Finding the strain along [010] under uniaxial stress that gives Ga3InAs3P (Pmm2) a wanted mean nearest-neighbour distance

Here we search for the strain along [010] under uniaxial stress that gives Ga3InAs3P (Pmm2) a mean nearest-neighbour distance of 2.430 Å, within 0.002 Å, using PET-OMAD-S in UPET. Only the settings -3, -1.5, 0, +1.5 and +3 % are available for runs.

The search begins at 0 %, which gives 2.427 Å.

So far the result is too low. We know that stretching a crystal usually moves its atoms apart, so we move to +3 % and get 2.443 Å.

The target lies between the results at 0 % and +3 %, so we try +1.5 %, which lies between them. It gives 2.435 Å.

Here the search ends without a match. The results for 0 % and +1.5 % bracket 2.430 Å, but neither is close enough. The best available is 0 %, giving 2.427 Å. Straight-line interpolation puts the target at about +0.6 %.